Problem: at which strain along [010] under uniaxial stress does the band gap of MnI2 (C2/m) reach 1.240 eV, to within 0.008 eV? This is answered by calculations with rev-vdW-DF2 in VASP. The available settings are 0, +1.2, +2.4 and +3.6 %. Runs cannot be performed anywhere else.

The first run, at 0 %, gives 1.083 eV. Since the first run was already at an end of the range and came out too low, all remaining settings lie on one side. +2.4 % is next and gives 1.198 eV. Linearly, the target would lie at about +3.3 %. The closest setting available is +3.6 %. It gives 1.235 eV. This is within the tolerance of the target, so the search ends here.

Below is a summary of every run, listed in the order in which it was done.

```
strain (%)	band gap (eV)
0	1.083
2.4	1.198
3.6	1.235
```